We look for the biaxial strain in the (100) plane at which ZrHf2TiN4 (C2/m) has an in-plane stress of -16.6 GPa, within 2.0 GPa, using PBEsol calculations in VASP. Calculations are available only at the following settings: -3, -1.5, +1.5 and +3 %.

We start at +3 % and obtain 13.8 GPa.

So far the result is too high. It is known that more stretching needs more tensile stress. The search therefore continues with -1.5 % and obtains -7.6 GPa.

A straight line through the last two runs reaches the target at about -3.4 %. The nearest available setting is -3 %, which gives -16.2 GPa.

This lies within the tolerance of the target, so the search ends after three runs.